For Ba2SiO4 (Pnma), we search for the pressure that yields a lattice parameter b of 5.732 Å within 0.007 Å, running r2SCAN+D3(BJ) calculations in the unnamed code. Only the settings 0, 1.5, 3 and 6 GPa enter the calculations, so the answer must come from among them.

The search starts at 0 GPa, where the result is 5.774 Å. The search now has a value that is too high. Because pressure usually shortens the lattice parameters, it turns to 3 GPa, and this run produces 5.701 Å. From the last two runs, a linear estimate gives about 1.7 GPa. The nearest setting we can use is 1.5 GPa, which yields 5.736 Å. With this result inside the tolerance, the search concludes.